Finding the share of Pb replaced by Ge that gives CdRh2Pb3 (Fmm2) a chosen density of states near the Fermi level

At which share of Pb replaced by Ge does the density of states near the Fermi level of CdRh2Pb3 (Fmm2) reach 0.52 states/eV per atom, to within 0.01 states/eV per atom? We answer this with PBE calculations in Quantum ESPRESSO 7.5. Runs are possible only at the following settings: 0, 33.3, 66.7 and 100 %.

At 0 %, the first result is 0.57 states/eV per atom. An extreme setting was used first, and the result was too high. The remaining candidates all lie on one side of it. Next is 66.7 %, with a result of 0.52 states/eV per atom. This is within the tolerance, so the search ends here.